Which of 14 crystals that contain indium has a minimum direct gap of 2.16 eV, within 0.10 eV? The minimum direct gap is calculated with PW91 in GPAW for one candidate at a time. The structures entering these calculations are those obtained earlier by relaxation with PBEsol.

The mean atomic mass of each candidate is already known and is listed below.

| candidate | structure | mean atomic mass (u) |
|---|---|---|
| ScInCu2O4 | P312 | 44 |
| Sc2InN3 | P-3m1 | 41 |
| ScGa2InN4 | P3m1 | 44 |
| InAlSb2 | Pmn2_1 | 96 |
| AlGaIn2O6 | P-6m2 | 42 |
| ScIn3O6 | R3 | 49 |
| InGaZnO4 | R3m | 45 |
| InAlSb2 | I-42d | 96 |
| GaIn3Cu4O8 | P-3m1 | 50 |
| Al2GaInO6 | R3 | 33 |
| ScInSi2O7 | C2 | 30 |
| InAlN2 | Pmn2_1 | 42 |
| YSc2In3N6 | Cm | 51 |
| AlGaIn2S6 | P-6m2 | 52 |

Previous results for crystals that contain indium show mean atomic mass and minimum direct gap mostly moving in opposite directions, those with a higher mean atomic mass having a smaller minimum direct gap. This guides the selection. YSc2In3N6 is taken first, with a result of 1.16 eV. The result is too low. The next candidate therefore has a lower mean atomic mass: Al2GaInO6, at 33 u, which gives 3.43 eV. Too high a result calls for a higher mean atomic mass. The choice falls on GaIn3Cu4O8, whose mean atomic mass is 50 u, and it gives 0.85 eV. By a linear estimate, a mean atomic mass of about 41 u should meet the target. Among the remaining crystals, Sc2InN3 lies nearest with 41 u. Its result is 2.12 eV. With this result the search is complete after four runs, and this crystal is the one sought.